The pressure at which the Debye temperature of Cu (fcc) attains 384.38 K, to within 1.00 K, is to be determined. For this purpose, calculations are carried out with PBEsol using VASP 6.6.1. The settings open to calculation are restricted to 0, 1.5, 3 and 6 GPa.

At 0 GPa, the first run yields 373.46 K. A value that is too low was obtained in the first run, which used the end point of the range of settings. The remaining settings all lie on one side of it, and 1.5 GPa is taken next. It gives 379.17 K. A straight line drawn through the last two points meets the target at about 2.9 GPa. The next run is carried out at the nearest available setting, 3 GPa, with the result 384.80 K. The tolerance is thereby met, and no further runs are needed.